Which of the films with (11-20) faces meets a target ionisation energy

Among 15 films with (11-20) faces, one with an ionisation energy of 5.224 eV within 0.090 eV is the goal. We compute the ionisation energy candidate by candidate with MS2 in GPAW 26.7.0. Before these calculations, the crystal structures had been relaxed with PBE. For each candidate, earlier calculations already provide the band gap. The following table summarises these values.

| candidate | crystal structure | film | band gap (eV) |
|---|---|---|---|
| AlInAs2(11-20) | R3m | 8.4 Å | 1.43 |
| Ga3SbAsP(11-20) | P3m1 | 6.2 Å | 0.44 |
| B2PN(11-20) | R3m | 10.2 Å | 0.30 |
| AlB2P3(11-20) | P3m1 | 8.5 Å | 0.80 |
| GaAlP2(11-20) | P3m1 | 7.8 Å | 2.13 |
| SrGa2H2(11-20) | P-3m1 | 4.4 Å | 0.38 |
| AlGaPN(11-20) | R3m | 7.1 Å | 1.27 |
| Al2O3(11-20) | R-3 | 9.7 Å | 4.02 |
| GaInSbAs(11-20) | P3m1 | 8.7 Å | 1.14 |
| GaInAs2(11-20) | R3m | 4.2 Å | 1.72 |
| Li4IN(11-20) | R-3m | 5.8 Å | 1.97 |
| GaP(11-20) | wurtzite | 7.8 Å | 2.03 |
| GaAuTeS(11-20) | R3m | 8.5 Å | 1.26 |
| AlAs(11-20) | wurtzite | 12.1 Å | 1.89 |
| CaGa2As2(11-20) | R-3m | 4.0 Å | 1.22 |

Earlier results for films with (11-20) faces show that those with a larger band gap mostly have a higher ionisation energy, and this guides the choice of the next candidate. For the first candidate, AlInAs2(11-20), the calculation gives 5.381 eV. That is too high, so the next candidate has a smaller band gap: AlGaPN(11-20), at 1.27 eV. It gives 5.650 eV. Contrary to the rule of thumb, AlGaPN(11-20) takes the result further from the target. The band gap evidently does not decide everything, and we continue. To bring the result down, the next candidate is AlB2P3(11-20), whose band gap of 0.80 eV is smaller. It gives 5.446 eV. To bring the result down, the next candidate is Ga3SbAsP(11-20), whose band gap of 0.44 eV is smaller. It gives 5.187 eV. This crystal is the one the search looks for, so the search ends.